Out of 8 crystals that contain sodium, one with an isotopically pure lattice thermal conductivity at 300 K of 4.5 W/(m K) is sought, within 0.1 W/(m K). Each candidate is calculated in turn with PET-OMat-S in UPET.

The mean atomic mass is already known for every candidate:

| candidate | structure | mean atomic mass (u) |
|---|---|---|
| Na2O | antifluorite | 20.66 |
| NaLi7Se4 | P-43m | 32.29 |
| Na6SeS2 | I4/mmm | 31.23 |
| NaLi2Bi | Heusler | 61.46 |
| Na2Te | antifluorite | 57.86 |
| Na2S | antifluorite | 26.01 |
| NaLi2LaP2 | P-3m1 | 39.62 |
| Na2Se | antifluorite | 41.65 |

Previous results for crystals that contain sodium suggest a link: a higher mean atomic mass mostly comes with a lower isotopically pure lattice thermal conductivity at 300 K. The choice of candidates follows this.

First comes Na2Se, with an isotopically pure lattice thermal conductivity at 300 K of 3.5 W/(m K). Since the value is too low, NaLi7Se4 is chosen next for its lower mean atomic mass, 32.29 u. It gives 3.4 W/(m K). For NaLi7Se4 the value went the wrong way, contrary to the rule of thumb. The mean atomic mass alone does not decide the outcome, and the search continues. Since the value is too low, Na2O is chosen next for its lower mean atomic mass, 20.66 u. It gives 6.8 W/(m K). A linear estimate through the last two points gives a mean atomic mass of about 28.53 u. The nearest candidate still untried is Na2S, at 26.01 u, and it gives 4.5 W/(m K). The result meets the target value 4.5 W/(m K). This crystal is the one sought, found after four runs.